# Biaxial strain in the (0001) plane as a control parameter for the volume per atom of LiRh (WC type)

This protocol describes a search for the biaxial strain in the (0001) plane at which the volume per atom of LiRh (WC type) equals 12.96 Å³ within 0.05 Å³. All runs use PBEsol in GPAW 26.7.0. Each run must use one of the settings -3, -2, -1 and 0 %. Other settings are not available.

Run 1 is made at 0 %. Result: 13.10 Å³. Known from physics: stretching a crystal usually gives it more volume. With the current value too high, the search moves to -2 % and obtains 12.65 Å³. Drawing a straight line through the last two results, we expect the target near -0.6 %. The closest setting we can use is -1 %. It gives 12.87 Å³. Between -1 % and 0 % there is no further setting to try. Their results bracket the target of 12.96 Å³, but neither lies within the tolerance, so the search stops here. We report -1 % as the closest, with 12.87 Å³, and note that a linear interpolation places the target at about -0.6 %.

The table below lists every run described above, in the order in which it was made.

```
strain (%)  volume per atom (Å³)
0                          13.10
-2                         12.65
-1                         12.87
```